## Selecting among crystals that contain silicon by band gap

We look for a crystal with a band gap of 0.88 eV, within 0.10 eV, among 10 crystals that contain silicon. Candidates are calculated one at a time with HSE06@PBE, using GPAW 26.7.0. The structures used here come from an earlier relaxation with PBEsol.

The known mean atomic mass of all candidates is listed below.

| candidate | structure | mean atomic mass (u) |
|---|---|---|
| Hf2SiSnO8 | Pm | 52.6 |
| Si7Ge9 | Pm | 53.1 |
| SiGeSn2O8 | Pm | 38.8 |
| Si3Ge | C2/m | 39.2 |
| SiSn3C4 | P-43m | 54.0 |
| Zr3Si3N8 | Pm | 33.6 |
| Si2Ge3Sn | Cc | 65.5 |
| Si2GeC | I2_12_12_1 | 35.2 |
| SiPbC2 | R3m | 64.8 |
| Si2GeSnO8 | C2 | 31.3 |

The selection is guided by a trend seen in earlier results for crystals that contain silicon: a higher mean atomic mass mostly comes with a smaller band gap.

1. The first candidate is SiPbC2, and its band gap comes out at 1.33 eV.
2. This is too high, so the next candidate has a higher mean atomic mass: Si2Ge3Sn, whose mean atomic mass is 65.5 u. It gives 0.91 eV.

That value is close enough to 0.88 eV, so this crystal is the one sought, found after two runs.